The aim is to find the biaxial strain in the (0001) plane that brings the volume per atom of Al4C3 (R-3m) to 11.981 Å³ within 0.020 Å³, using PBE calculations performed in SIESTA 5.4.2. The available runs are restricted to the settings -1, -0.5, 0, +0.5 and +1 %.

The initial run is made at 0 % and gives 11.771 Å³.

As the current value is too low and stretching a crystal usually gives it more volume, the search moves to +0.5 %. The result there is 11.874 Å³.

A linear estimate from the last two runs places the target near +1.02 %. The closest setting available, +1 %, yields 11.976 Å³.

This meets the target within the tolerance, and the search is concluded.